One at a time, 10 films with (11-20) faces that contain arsenic are calculated with PBE in VASP until one shows a work function of 4.95 eV, within 0.03 eV.

For each candidate, earlier calculations give the mean nearest-neighbour distance shown in the table.

| candidate | crystal structure | film | mean nearest-neighbour distance (Å) |
|---|---|---|---|
| NiSnAs2(11-20) | R3m | 8.0 Å | 2.4568 |
| B4AsPN2(11-20) | P3m1 | 4.4 Å | 1.6104 |
| NaSn2As2(11-20) | R-3m | 8.1 Å | 2.7473 |
| Cd3Sn3Sb4As2(11-20) | – | 7 Å, As at the surface | 2.7329 |
| Cr2SbAs(11-20) | P-6m2 | 5.7 Å | 2.5514 |
| CoNiAs2(11-20) | – | 7 Å, Co at the surface | 2.3188 |
| ZnPtAs2(11-20) | R3m | 6.1 Å | 2.4361 |
| SrPtAs(11-20) | P6_3/mmc | 4.3 Å | 2.6323 |
| PtAs2(11-20) | CdI2 type | 7.2 Å | 2.4686 |
| SbAs(11-20) | – | 9 Å, As at the surface | 2.5904 |

Earlier results for films with (11-20) faces that contain arsenic show that those with a larger mean nearest-neighbour distance mostly have a smaller work function, which guides the choice among these candidates.

First comes B4AsPN2(11-20), with a work function of 5.16 eV. Next, because the value is too high, comes CoNiAs2(11-20), whose mean nearest-neighbour distance of 2.3188 Å is larger. Its result is 4.95 eV. The crystal thus meets the target within the tolerance, and the search ended.